A search of crystals that contain palladium for a specified mean nearest-neighbour distance

We sought, among 12 crystals that contain palladium, a crystal with a mean nearest-neighbour distance of 2.5191 Å to within 0.0070 Å. Candidates were calculated one after another with MEAM using LAMMPS 22 Jul 2025. Below, each candidate is listed together with its known mean atomic mass.

| candidate | mean atomic mass (u) |
|---|---|
| Ti2Pd3 (Cmcm) | 83.00 |
| CuPd3 (Cmmm) | 95.70 |
| FePd (CsCl type) | 81.13 |
| Ni7Pd (P2/m) | 64.66 |
| Cu5Pd (C2/m) | 70.69 |
| Ni3Pd (P6_3/mmc) | 70.62 |
| Co4Pd (I4/mmm) | 68.43 |
| Co4Pd3 (C2/m) | 79.28 |
| Ni5Pd (P2/m) | 66.65 |
| CoPd (P-3m1) | 82.68 |
| CoPd3 (Cu3Au type) | 94.55 |
| Ni3Pd (P2_1/m) | 70.62 |

Earlier results establish a tendency within crystals that contain palladium: those with a higher mean atomic mass mostly have a larger mean nearest-neighbour distance. The candidates were chosen with this in mind.

The search started with Ni3Pd (P6_3/mmc), whose mean nearest-neighbour distance comes out as 2.5405 Å.

With the value above the target, the search moved to Ni5Pd, a crystal with a lower mean atomic mass (66.65 u), which gives 2.5080 Å.

Linear estimation from the two most recent results points to a mean atomic mass of about 68.01 u. Among the remaining crystals, Co4Pd, with 68.43 u, is closest and gave 2.5170 Å.

This crystal thus satisfies the target of 2.5191 Å within the tolerance and is the one sought.